Runs with PBEsol in GPAW 26.7.0 are used to find the biaxial strain in the (001) plane at which Mg5CdO6 (C2/m) reaches a band gap of 2.943 eV. A deviation of up to 0.010 eV is accepted. Calculations are available only at -0.75, 0, +0.75 and +1.5 %.

The starting point is 0 %. There the value is 2.868 eV. The result is too low. A single run cannot show the direction. The next run is at +1.5 %, and it gives 2.702 eV. The last two runs define a straight line. It meets the target at about -0.68 %. The next run is at -0.75 %, the nearest available setting, and gives 2.938 eV. This is within the tolerance. The search ends here.